Among 11 crystals of two elements, a crystal with a transverse speed of sound of 2.31 km/s within 0.10 km/s is sought. The candidates are calculated one after another with PBEsol in GPAW.

Earlier calculations provide the volume per atom for each candidate, as summarized below.

| candidate | structure | volume per atom (Å³) |
|---|---|---|
| HfCo3 | Cu3Au type | 12.469 |
| Si7Sn | I-42m | 21.577 |
| MgTe | zinc blende | 33.317 |
| Na3Bi | P6_3/mmc | 30.511 |
| ZnSe | P6_3mc | 22.319 |
| Si7Ge | I-42m | 20.439 |
| Al3Ag | P4/mmm | 16.293 |
| AlF3 | ReO3 type | 11.918 |
| LiMg | CsCl type | 19.959 |
| AlSb | NiAs type | 22.972 |
| ZrO2 | fluorite | 10.755 |

Among crystals of two elements, a larger volume per atom has been found in earlier results to go mostly with a lower transverse speed of sound, and the selection was guided accordingly. For Na3Bi, the first crystal calculated, the transverse speed of sound comes out as 1.72 km/s. This result is too low, so a crystal with a smaller volume per atom is taken next: AlSb, with a volume per atom of 22.972 Å³. It gives 1.99 km/s. From a straight line through the last two points, the target is expected near a volume per atom of 14.037 Å³. Among those remaining, HfCo3 (12.469 Å³) is nearest, and its calculation gives 2.70 km/s. Linear estimation based on the previous two results points to a volume per atom of about 18.238 Å³. Accordingly, LiMg, with 19.959 Å³, is calculated next, giving 3.65 km/s. Against the expected trend, LiMg gives a value further from the target. Evidently the volume per atom is not the sole factor, and further candidates are examined. To lower the result, a crystal with a larger volume per atom is selected: ZnSe (22.319 Å³). Its calculation yields 2.31 km/s. The target of 2.31 km/s is reached within the tolerance, and the search was completed after five runs with this crystal.